At which share of Ga replaced by Al does the band gap of Ga2PbO4 (Ama2) come to 4.20 eV, within 0.02 eV? Calculations with r2SCAN in GPAW answer this. These calculations start from structures that had already been relaxed with PBEsol. The data set covers 0, 25, 50, 75 and 100 % and no intermediate settings.

The search opens with a run at 0 %, which gives 3.91 eV. A first run at the edge of the range gave a value that was too low. Because settings remain on one side only, 25 % is tried next. It gives 4.02 eV. Drawing a straight line through the last two results puts the target near 66 %. The closest setting on offer, 75 %, gives 4.27 eV. A linear estimate from the previous two runs gives about 61 %. Next comes 50 %, the nearest available setting, with 4.19 eV. This is within the tolerance, so the search ends here.